Which biaxial strain in the (111) plane gives TiZnIr2 (Heusler) the wanted maximum zone-centre phonon frequency without LO shift

At which biaxial strain in the (111) plane does TiZnIr2 (Heusler) have a maximum zone-centre phonon frequency without LO shift of 274.37 cm⁻¹, within 1.00 cm⁻¹? The calculations below, done with PET-OMAD-S in UPET, answer this. The available settings for runs are -2.4, -1.6, -0.8 and 0 %, and no others.

At -1.6 %, the first run gives 264.88 cm⁻¹. Since the result is too low and a single run shows no direction, I ran 0 % next. It gives 246.49 cm⁻¹.

The last two runs give a linear estimate of about -2.43 %. The next run is at -2.4 %, the nearest setting, and gives 274.23 cm⁻¹. The result is within the tolerance. The search is finished after three runs.

All runs described above are listed below in the order they were made.

```
strain (%)  max. phonon at Γ, no LO shift (cm⁻¹)
-1.6                                      264.88
0                                         246.49
-2.4                                      274.23
```